Task: find the biaxial strain in the (001) plane at which the mean nearest-neighbour distance of VZn3 (Cu3Au type) reaches 2.648 Å, within 0.008 Å. Calculations with SevenNet-0 in SevenNet 0.13.0. Runs are available only at -4.5, -3, -1.5 and 0 %.

First run at 0 % gives 2.711 Å. The result is too high, and stretching a crystal usually moves its atoms apart. That points to −3 %, which was run next and gives 2.629 Å.

Since the target falls between −3 % and 0 %, the next run is at −1.5 %. It gives 2.670 Å. The two neighbouring settings −3 % and −1.5 % bracket the target of 2.648 Å, yet both results are outside the tolerance, so the search stops here. Nearest result: 2.629 Å, for −3 %. Linear estimate of where the target would be reached: −2.3 %.